We search 11 crystals of space group P-6m2 for an effective hole mass of 1.20 mₑ, within 0.03 mₑ, calculating one candidate at a time with PBE in VASP.

The table below collects the minimum direct gap of each candidate, as earlier calculations give it.

```
candidate  minimum direct gap (eV)
K3ICl2                       3.387
Sr3Se2S                      2.650
Y2Te2Se                      1.406
La2HfN2O2                    1.492
BeAl2P2S                     1.005
La2ScAlO6                    3.316
ScAlN2                       1.660
CaZnO2                       1.097
Tl3Br2Cl                     2.132
CsRbMg2I6                    3.183
HfAlN2F                      1.892
```

If we look at earlier results for crystals of space group P-6m2, a larger minimum direct gap mostly comes with a larger effective hole mass. We choose the next candidate with that in mind. The first candidate is Sr3Se2S, which gives 0.89 mₑ. The result is below the target, so we go for a larger minimum direct gap. With CsRbMg2I6, at 3.183 eV, we get 1.05 mₑ. That lands too low. We choose K3ICl2, which has a larger minimum direct gap of 3.387 eV, and get 1.21 mₑ. Here we find it: this is the crystal we are after.